### The share of Mg replaced by Hg at which MgTe (zinc blende) has the wanted mean nearest-neighbour distance

I looked for the share of Mg replaced by Hg at which the mean nearest-neighbour distance of MgTe (zinc blende) hits 2.8203 Å (tolerance 0.0010 Å), using PET-OMat-S in UPET 0.3.1. Runs are only available at 0, 25, 50 and 75 %.

A first run at 25 % gives 2.8280 Å. That is too high, and one run doesn't tell which way to go, so I tried 50 %: 2.8358 Å. A linear estimate from the last two runs points to about 0 %, so I ran the nearest setting, 0 %: 2.8203 Å. That is within the tolerance, so the search stops here.

Every run above is in the table below, in the order it was made.

```
share replaced (%)  mean nearest-neighbour distance (Å)
25                                               2.8280
50                                               2.8358
0                                                2.8203
```